We seek the biaxial strain in the (001) plane for which the calculated mean nearest-neighbour distance of CeO2 (fluorite) equals 2.3600 Å within 0.0020 Å. All runs use WC in GPAW. Only the settings -1.5, -0.75, 0, +0.75 and +1.5 % can be computed.

The search starts at 0 %. The result there is 2.3424 Å.

Result so far: too low. Physical basis for the next step: stretching a crystal usually moves its atoms apart. Next setting: +1.5 %, giving 2.3590 Å. The result lies within the tolerance of the target value, and the search stops after two runs.